**Matching a required band gap within crystals of space group P-4m2**

This memo records a search among 11 crystals of space group P-4m2 for a band gap of 1.8 eV within 0.1 eV, calculating one candidate at a time with PBEsol in PySCF. The geometries used here come from an earlier relaxation with PBE.

The candidates and their known mean atomic mass values are as follows.

| candidate | mean atomic mass (u) |
|---|---|
| Cu2IN | 67.0 |
| AlInAs2 | 72.9 |
| GaAlN2 | 31.2 |
| YNbO4 | 41.0 |
| AlInAs2N4 | 43.5 |
| AlInB2N4 | 27.4 |
| CdZnS2 | 60.5 |
| LaNbO4 | 49.3 |
| AlBN2 | 16.5 |
| ScNbO4 | 33.6 |
| Li2TaTe2 | 90.0 |

Within crystals of space group P-4m2, earlier results link a higher mean atomic mass to a smaller band gap in most cases. The selection relies on this.

1. The search starts with Cu2IN, which gives 0.0 eV.
2. The last value is too low. Moving to a lower mean atomic mass, the next candidate is AlInB2N4, with 27.4 u. It gives 1.7 eV.

This crystal meets the target of 1.8 eV within tolerance. The search ends after two runs.